**Screening films that contain silicon by work function**

Among 11 films that contain silicon, one with a work function of 4.4 eV to within 0.1 eV is sought. Each candidate in turn is calculated with PBE in GPAW. The table below lists the mean nearest-neighbour distance of each candidate, taken from calculations made earlier.

```
candidate        crystal structure                    film  mean nearest-neighbour distance (Å)
Ti2MoSi6(001)                 C222                  13.0 Å                                 2.56
Co2SiGe(001)                  P2_1                   4.5 Å                                 2.29
HfTiSi2(010)                Pmc2_1                  15.4 Å                                 2.53
TiSi(010)                        –  8 Å, Ti at the surface                                 2.64
MoSiGe(110)                   I4mm                  11.6 Å                                 2.58
TaSi2(0001)                 P6_422                   6.6 Å                                 2.61
LiYAlSi2(100)                 Imm2                   6.0 Å                                 2.62
TiTaSi4(010)                P2_1/m                   7.2 Å                                 2.48
ZrTiSi2Ge2(110)               F222                   8.8 Å                                 2.57
Ni2SiGe(010)                Pmn2_1                  10.7 Å                                 2.33
SiC(10-10)               NiAs type                  12.5 Å                                 2.01
```

Previous results for films that contain silicon show mean nearest-neighbour distance and work function mostly moving in opposite directions, those with a larger mean nearest-neighbour distance having a smaller work function. This guides the selection.

For Ni2SiGe(010), the first candidate, the calculated work function is 4.6 eV. To bring the value down, a crystal with a larger mean nearest-neighbour distance is needed. TiTaSi4(010), with 2.48 Å, gives 4.3 eV. This crystal is therefore the one sought, and the search ends.